For GdC2 (I4/mmm), we look for the biaxial strain in the (001) plane at which the in-plane stress equals 2.258 GPa within 0.600 GPa. Each run uses SevenNet-0 in SevenNet. The calculations cover only the settings -2.4, -1.2, +1.2 and +2.4 %.

We begin at -2.4 % and obtain -6.704 GPa. The value so far is too low. Since more stretching needs more tensile stress, the next run moves to -1.2 %, which gives -3.123 GPa. A linear estimate from the last two runs places the target near +0.6 %. We run at +1.2 %, the closest available setting, and obtain 2.648 GPa. The result is close enough to the target of 2.258 GPa, so no further run is needed.

For reference, the next table gathers all of these runs in the sequence in which they were performed.

| strain (%) | in-plane stress (GPa) |
|---|---|
| -2.4 | -6.704 |
| -1.2 | -3.123 |
| 1.2 | 2.648 |